The aim is to find, among 12 crystals of three elements, one with a shear modulus of 35.73 GPa, within 3.00 GPa. We calculate the shear modulus for one candidate at a time with SevenNet-0 in SevenNet. Earlier calculations give the mean nearest-neighbour distance of each candidate, listed below.

```
candidate  structure  mean nearest-neighbour distance (Å)
Zr3NbO8         R-3m                                2.198
Ta4CoRu       P4/mmm                                2.578
TiSn3Se8        R-3m                                2.653
CaAgAs         P-62m                                2.856
Pb4Se3S        Pm-3m                                3.084
WMoSi4          C2/m                                2.606
FeNi6Cu         Cmmm                                2.490
Sc3In2N5        R-3m                                2.273
AlInO3           R3c                                1.948
In7Cu4Sb         R3m                                2.769
Mg5Cu2O7        C2/m                                2.114
LaFeGe         P-62m                                2.729
```

The choice is guided by earlier results for crystals of three elements, where the shear modulus is mostly lower when the mean nearest-neighbour distance is larger.

First up is Sc3In2N5. Its shear modulus comes out at 80.45 GPa. That is too high, so next comes a crystal with a larger mean nearest-neighbour distance: In7Cu4Sb, at 2.769 Å. It gives 10.42 GPa. A linear estimate from the last two results points to a mean nearest-neighbour distance of about 2.590 Å. The closest remaining candidate is Ta4CoRu, at 2.578 Å, and it gives 14.81 GPa. The result is below the target, so the next candidate should have a smaller mean nearest-neighbour distance. FeNi6Cu, with 2.490 Å, comes out at 51.54 GPa. After four runs, the search ends without a match. Going by the results so far and the rule behind the search, the crystal we want should have a mean nearest-neighbour distance between 2.490 Å and 2.578 Å, but none of the untried candidates falls in that range. The nearest result was FeNi6Cu's, at 51.54 GPa.